We want to find the biaxial strain in the (0001) plane at which Li2TaNbO6 (R-3) has a minimum direct gap of 2.784 eV, give or take 0.030 eV. To find it, we run PBEsol in Quantum ESPRESSO 7.5. The set of possible runs is limited to 0, +1.5, +3 and +4.5 %.

The first run, at 0 %, gives 3.004 eV. So the opening run was at the edge of the range, and it gave too high a value. There is no room to go further out, which means every remaining candidate is on one side. We take +1.5 % next and get 2.934 eV. A straight line through the last two results hits the target at roughly +4.7 %. The nearest setting to that is +4.5 %, which gives 2.729 eV. Using a straight line through the two latest runs, we'd expect the target at about +3.7 %. We run the nearest setting, +3 %, and get 2.858 eV. Between +3 % and +4.5 % there is no other setting to try, and the target of 2.784 eV lies between their results. Neither is within the tolerance. The best we have is +4.5 %, with 2.729 eV. A straight-line interpolation suggests the target would sit near +3.9 %.

The table below gathers the runs we just walked through, listed in the order they were done.

| strain (%) | minimum direct gap (eV) |
|---|---|
| 0 | 3.004 |
| 1.5 | 2.934 |
| 4.5 | 2.729 |
| 3 | 2.858 |